## Finding the pressure that gives Mg3Ag2P2S (P4/mmm) a target lattice parameter c

Target: a lattice parameter c of 9.1338 Å for Mg3Ag2P2S (P4/mmm), within 0.0200 Å. I vary the pressure and calculate with PET-OMAD-S, using UPET. Only 0, 4, 8, 12 and 16 GPa can be computed, so I stay with those.

I begin with 12 GPa and get 9.0474 Å. Current result: too low. Because pressure usually shortens the lattice parameters, the next setting is 4 GPa. It gives 9.2404 Å. From a straight line through the last two runs: about 8.4 GPa. Next run at 8 GPa, the closest I can use. Result: 9.1357 Å. This is close enough to 9.1338 Å. The search ends after three runs.

The runs described above, in the order they were made:

| pressure (GPa) | c (Å) |
|---|---|
| 12 | 9.0474 |
| 4 | 9.2404 |
| 8 | 9.1357 |